## Biaxial strain in the (111) plane and the band gap of CaTe (rock salt)

The task is to find the biaxial strain in the (111) plane that brings the band gap of CaTe (rock salt) to 2.238 eV. A deviation of up to 0.010 eV is accepted. We use HSE06 in VASP. The crystal structures had been relaxed with PBEsol before these calculations. The available settings are -3, -2, -1 and 0 %. No others can be used.

First, a run at −2 %. It gives 2.060 eV. The result falls short of the target. We need a second point to find the direction. At −3 % we get 1.960 eV. The last two runs define a straight line. It meets the target near −0.2 %. The nearest setting we can use is 0 %, which gives 2.236 eV. This matches the target within the tolerance, so the search ends after three runs.